Among 12 films with (0001) faces, one with a minimum direct gap of 5.17 eV, within 0.10 eV, is sought. Calculations use PBEsol in VASP 6.6.1, one candidate per run.

For each candidate, the mean nearest-neighbour distance is available from earlier calculations. The values are as follows.

| candidate | crystal structure | film | mean nearest-neighbour distance (Å) |
|---|---|---|---|
| SiO2(0001) | P3_221 | 5.5 Å | 1.578 |
| C5S2O8(0001) | – | 8 Å, S at the surface | 1.411 |
| Lu2O3(0001) | P-3m1 | 5.7 Å | 2.228 |
| MgSnO3(0001) | R-3 | 4.7 Å | 1.938 |
| Ga3NO3(0001) | P6_3/m | 4.7 Å | 1.796 |
| Na3Sb(0001) | P6_3/mmc | 9.5 Å | 3.082 |
| Al2O3(0001) | P3_121 | 8.3 Å | 1.710 |
| CO2(0001) | P3_121 | 6.1 Å | 1.319 |
| YbMg2Sb2(0001) | P-3m1 | 7.4 Å | 2.844 |
| AlInTe3(0001) | R-3 | 19.5 Å | 2.798 |
| SnO2(0001) | P3_121 | 8.3 Å | 1.957 |
| Y2O3(0001) | R-3c | 10.0 Å | 2.157 |

Earlier results for films with (0001) faces show that those with a larger mean nearest-neighbour distance mostly have a smaller minimum direct gap. This guides the choice of the next candidate.

1. Candidate one, AlInTe3(0001), yields 0.35 eV.
2. CO2(0001) follows, chosen for its smaller mean nearest-neighbour distance of 1.319 Å. Result: 5.24 eV.

This is close enough to 5.17 eV. The crystal sought has been found after two runs.